# Locating the pressure that yields a desired maximum zone-centre phonon frequency without LO shift for TiO2 (Fd-3m)

For TiO2 (Fd-3m), we vary the pressure until the maximum zone-centre phonon frequency without LO shift matches 1037.6 cm⁻¹ to within 3.0 cm⁻¹, calculated with PBE in VASP. No setting other than 0, 1.5, 3 and 4.5 GPa can be sampled.

Starting from 0 GPa, the calculation gives 969.5 cm⁻¹. The first run used a setting at one end of the available range and gave a value below the target, so only settings on one side remain. The next run, at 3 GPa, gives 1015.1 cm⁻¹.

The last two results, joined by a straight line, meet the target at roughly 4.5 GPa. At 4.5 GPa, the nearest setting, the calculation yields 1036.3 cm⁻¹. The run at 4.5 GPa gives 1036.3 cm⁻¹, which meets the target of 1037.6 cm⁻¹ after three runs.